Finding the pressure that gives Ta2SO4 (C2/m) a chosen lattice parameter c

Which pressure gives Ta2SO4 (C2/m) a lattice parameter c of 5.92 Å? A deviation of up to 0.01 Å is accepted. The lattice parameter c is calculated with PBEsol in VASP. The available settings are 0, 1.5, 3 and 6 GPa. No others can be computed.

Start at 0 GPa. This gives 5.98 Å. The result is too high, and pressure usually shortens the lattice parameters. So 1.5 GPa is the next setting. It yields 5.93 Å. Close enough to the target of 5.92 Å. The search ends after two runs.